Calculations with PBEsol in the unnamed code are made for one candidate at a time, to find which of 15 crystals that contain indium has a longitudinal speed of sound of 5.8 km/s within 0.1 km/s.

The volume per atom of each candidate is known from earlier calculations and is listed below.

| candidate | volume per atom (Å³) |
|---|---|
| AlIn4Sb5 (Cm) | 33.4 |
| Al3Ga2InSb4P2 (C2) | 26.6 |
| In4SeS3 (Pm) | 23.8 |
| In5As2P3 (Imm2) | 26.5 |
| AlIn3Sb3As (R3m) | 31.5 |
| GaIn2Bi3 (Imm2) | 35.8 |
| Al3GaInAs5 (R3m) | 23.8 |
| In5Bi2P3 (I-4m2) | 29.9 |
| AlGa2InS6 (R3) | 18.7 |
| Ga3In2N5 (I-4m2) | 12.9 |
| AlIn4N5 (R3m) | 14.5 |
| MgInAsSe (R3m) | 27.4 |
| In2Se2S (P1) | 27.4 |
| Al2In4AsP5 (Pmm2) | 24.0 |
| Ga4In3Sb7 (R3m) | 31.2 |

For crystals that contain indium, a larger volume per atom has mostly been found together with a lower longitudinal speed of sound. The next candidate is chosen on this basis.

The first candidate is Al3Ga2InSb4P2, for which a longitudinal speed of sound of 4.7 km/s is obtained.

The result falls short of the target, and a candidate with a smaller volume per atom is therefore chosen, namely In4SeS3 (23.8 Å³). It yields 3.3 km/s.

The value obtained for In4SeS3 does not follow the expected tendency and moves away from the target. The volume per atom alone is thus not decisive, and the search proceeds. As the value is too low, AlIn4N5 is calculated next, its volume per atom being smaller at 14.5 Å³. The result is 5.9 km/s.

The target is met by this crystal, so no further candidates are examined.